Reaching a set strain normal to the plane in MgZnTe2 (P3m1) by changing the biaxial strain in the (0001) plane

The question is at which biaxial strain in the (0001) plane the strain normal to the plane of MgZnTe2 (P3m1) reaches 1.9 %, within 0.2 %. We answer it with LDA calculations in SIESTA 5.4.2. Only -2.4, -1.2, +1.2 and +2.4 % are possible settings for a run here.

Starting from +1.2 %, we obtain -0.9 %. So far the result is too low. The physics helps here: a crystal that is stretched in a plane usually gets thinner across it. Following that, we run -1.2 % and obtain 0.9 %. From the last two runs, a straight line gives about -2.5 %. Closest available is -2.4 %, which gives 1.8 %. That is inside the tolerance. No further runs are needed.